Strain along [001] under uniaxial stress needed for the target uniaxial stress of Nb2Mo2Te3Se5 (Pm)

The task is to find the strain along [001] under uniaxial stress giving Nb2Mo2Te3Se5 (Pm) a uniaxial stress of 0.4 GPa, to within 0.1 GPa. Runs are done with PBE+D3(BJ) in VASP. Calculations can be run at -1.6, -0.8, +0.8 and +1.6 % and at no other settings.

At -1.6 %, the first run gives -0.8 GPa. It is known that more stretching needs more tensile stress. With the value too low, the next setting is -0.8 %, and it gives -0.3 GPa. The last two runs, joined by a straight line, point to about +0.32 %. The nearest setting available is +0.8 %, which gives 0.4 GPa. That lies within tolerance of the target of 0.4 GPa. The search ends after three runs.